For 13 crystals that contain oxygen, the band gap is not yet known. The crystal that reaches 4.01 eV, within 0.10 eV, is located by calculating the candidates successively with PBEsol in the unnamed plane-wave code.

The formation energy of each candidate, known from earlier calculations, is listed in the table below.

```
candidate  structure  formation energy (eV/atom)
LuScMn4O8       C2/m                      -2.209
Zn2PHO5          P-1                      -1.800
Sr2ZrTiO6      Fm-3m                      -3.289
Y5In3O12          P1                      -2.842
Cu2PdO4       I4_1/a                      -0.488
Sr4MnPdO6       C2/m                      -2.301
CdCu3O4           Pm                      -0.549
NbBiO4          Cmmm                      -2.022
ZrSiO4         P-3m1                      -2.864
ScTaPb2O6       Pmm2                      -2.404
Zr2Pb3O7      I4/mmm                      -2.215
In2CdGeO6      P-6m2                      -1.354
ScBiO3           R3c                      -2.429
```

Earlier results for crystals that contain oxygen show that those with a higher formation energy mostly have a smaller band gap. This guides the choice of candidates.

For ScBiO3, the first candidate, the calculation yields 3.08 eV.

Since the value is too low, ZrSiO4 is calculated next, its formation energy (-2.864 eV/atom) being lower. The result is 4.06 eV.

The search thus ends with this crystal, whose value matches the target of 4.01 eV within the tolerance.